# MoSeS (P-6m2): biaxial strain in the (0001) plane required for a given density

For MoSeS (P-6m2), the biaxial strain in the (0001) plane giving a density of 6.38 g/cm³, to within 0.01 g/cm³, was sought through a series of calculations with PBE+D3(BJ) in GPAW. At no setting other than -2.25, -1.5, -0.75 and 0 % was a run possible.

At 0 %, the starting point, the result was 6.22 g/cm³. It was known that stretching a crystal usually lowers its density. As the value was too low, -0.75 % was chosen next, and it gave 6.30 g/cm³. The straight line through the two most recent results crossed the target near -1.50 %. At -1.5 %, the nearest available setting, the result was 6.38 g/cm³. This met the tolerance, and the search stopped after three runs.